Fe3Si (Fm-3m): determination of the pressure that yields a specified volume per atom

Calculations with PBE in GPAW were used to establish at which pressure the volume per atom of Fe3Si (Fm-3m) comes to 10.63 Å³, with a tolerance of 0.04 Å³. No settings other than 0, 5, 10 and 20 GPa are accessible in the calculations.

The first setting tested was 0 GPa, giving 11.11 Å³. As the result is too high and pressure lowers the volume per atom, the search was moved accordingly. With 10 GPa, 10.65 Å³ was obtained. The target of 10.63 Å³ is thereby met within the tolerance, and the search was stopped.